To find the share of In replaced by Al at which the volume per atom of In2AsP (P-4m2) comes to 23.4 Å³ (within 0.2 Å³), I did a series of PET-OMAD-S+D3(BJ) calculations with UPET 0.3.1. Runs are possible at 0, 25, 50, 75 and 100 % and at no setting in between.

At 100 %, the first result was 21.1 Å³. After the first result came back too low at an end of the range, the search could only go one way. 50 % was next in line and returned 23.3 Å³. That was close enough, so the search ended after two runs.